## Finding the isotropic strain at which MoTe2 (P6_3/mmc) reaches a given minimum direct gap

Problem: find the isotropic strain for which the minimum direct gap of MoTe2 (P6_3/mmc) equals 0.77 eV within a tolerance of 0.02 eV. Calculations use PBE+D3(BJ) in the unnamed plane-wave code. Consider only -3, -2.4, -1.8, -1.2, -0.6 and 0 %, since runs at any other setting are not possible here.

The run at -0.6 % returns 0.95 eV.

Since the value is too high and one run does not fix the direction, a second point is taken at -2.4 %. It gives 0.70 eV.

Drawing a straight line through the last two results puts the target near -1.90 %. The closest setting available is -1.8 %. It gives 0.78 eV.

This meets the target of 0.77 eV within the tolerance. The search ends after three runs.

For reference, every run is collected in the following table, in order of execution.

| strain (%) | minimum direct gap (eV) |
|---|---|
| -0.6 | 0.95 |
| -2.4 | 0.70 |
| -1.8 | 0.78 |